The question is at which share of Cl replaced by Br the volume per atom of Au4N3Cl3 (C2) reaches 20.01 Å³, within 0.09 Å³. It is answered by calculations with PBE in Quantum ESPRESSO. At settings other than 0, 33.3, 66.7 and 100 %, no runs could be done.

A first run is made at 66.7 %. It gives 20.80 Å³. The value lies above the target. To establish the direction of change, a further run is made at 0 %, which yields 19.54 Å³. A straight line through the last two runs reaches the target at about 25 %. The nearest available setting is 33.3 %, which gives 20.02 Å³. The deviation from the target is now within the tolerance, and the search is concluded.